The question is which strain along [110] under uniaxial stress gives LaOF (P4/nmm) a band gap of 4.492 eV, with a tolerance of 0.009 eV. Runs with PBE+D3 in SIESTA settle it. The setting must come from the list -3.6, -2.4, -1.2 and 0 %, as these are the only values at which a run is possible.

We start the search at −2.4 %, which gives 4.569 eV. The result lies above the target. Since a single run does not show the direction, we try −1.2 % next and obtain 4.627 eV. From a linear estimate through the last two points, the target lies at about −4.0 %. At −3.6 %, the closest available setting, the calculation gives 4.492 eV. This lies within the tolerance, and the search ends after three runs.